13 crystals of space group R3m. Looking for an elastic constant C33 of 263.0 GPa (within 20.0 GPa). One calculation per candidate, PET-OMat-S in UPET.

Known from earlier runs: the mean nearest-neighbour distance of each candidate. See the table.

```
candidate   mean nearest-neighbour distance (Å)
MgGeAsP                                  2.4532
NbInCS                                   2.3851
B7Sb2As2P3                               2.0453
YNbCS                                    2.3973
Al4InSb5                                 2.7102
CoCuAg2                                  2.6305
Al4CdAs4S                                2.4560
Ta4Nb3C7                                 2.2337
HfTiNb2C4                                2.2382
ZnAlAsS                                  2.3803
CaLi4MgSi2                               2.6459
MgCuSe2                                  2.4592
MgHgS2                                   2.5025
```

Earlier results on crystals of space group R3m: as the mean nearest-neighbour distance rises, the elastic constant C33 mostly falls. A larger mean nearest-neighbour distance usually means a lower elastic constant C33. This guides which candidate to try. Began with Al4CdAs4S, which gives 128.2 GPa. Too low a result points to a smaller mean nearest-neighbour distance, and HfTiNb2C4, at 2.2382 Å, is calculated next, yielding 451.0 GPa. Linear estimate: mean nearest-neighbour distance near 2.3650 Å. Nearest remaining candidate is ZnAlAsS, at 2.3803 Å. Got 131.9 GPa. Result: none. Wanted a crystal with a mean nearest-neighbour distance between 2.2382 Å and 2.3803 Å. This follows from the results so far and the rule that guided the search. No remaining candidate has a value there. ZnAlAsS was nearest, at 131.9 GPa.